# Locating a prescribed mean nearest-neighbour distance within crystals of space group P-3m1

This search runs through 10 crystals of space group P-3m1 one at a time, calculating the mean nearest-neighbour distance with PBE in SIESTA, until one gives 3.03 Å within 0.03 Å.

The mean atomic mass of every candidate is already known and is listed below.

```
candidate  mean atomic mass (u)
LaIn2N3                      68
In2CuSn                     103
Al3Co2Ni                     43
ScGa2InO6                    40
TaMo3N4                      66
TaMoC2                       75
LaGa2N3                      53
SrZn2As2                     74
HfTa                        180
LaAl2N3                      39
```

The search is guided by earlier results for crystals of space group P-3m1, in which a higher mean atomic mass mostly came with a larger mean nearest-neighbour distance.

For In2CuSn, the first candidate, the mean nearest-neighbour distance is 2.89 Å.

The value is too low. The candidate HfTa has a higher mean atomic mass, 180 u, and its result is 3.04 Å.

This matches 3.03 Å within the tolerance. The search ends here.